We used VASP with PBE to work out which pressure gave Al (fcc) a Debye temperature of 568 K, allowing 6 K either way. Only the settings 0, 2.5, 5 and 10 GPa are admissible for the calculations.

We opened with a run at 0 GPa. It returned 452 K.

That first run, at the outermost setting, gave a value that was too low. Nothing lay past it, so we went the other way to 5 GPa, and the result was 512 K.

The linear estimate from the last two runs put the target at about 9.7 GPa, so we went to 10 GPa, the nearest available setting. That gave 564 K.

So we had hit the target within the tolerance and stopped.

Here are all the runs we just went through, in the order we did them.

```
pressure (GPa)  elastic Debye temperature (K)
0                                         452
5                                         512
10                                        564
```